### Tuning the density of BaTiO3 (P6_3/mmc) by strain along [1-100] under uniaxial stress

At which strain along [1-100] under uniaxial stress does the density of BaTiO3 (P6_3/mmc) reach 5.83 g/cm³, within 0.01 g/cm³? We answered this with calculations using r2SCAN in the unnamed code. The available runs are restricted to -2, -1, 0, +1 and +2 %, and intermediate settings were not computed.

The first run, at 0 %, gives 5.86 g/cm³. The value so far is too high, and since stretching a crystal usually lowers its density, the next run moved to +2 %, which gave 5.80 g/cm³. A straight line through the last two runs reaches the target at about +1.0 %. The nearest available setting is +1 %, which gives 5.83 g/cm³. This is within the tolerance, which ends the search after three runs.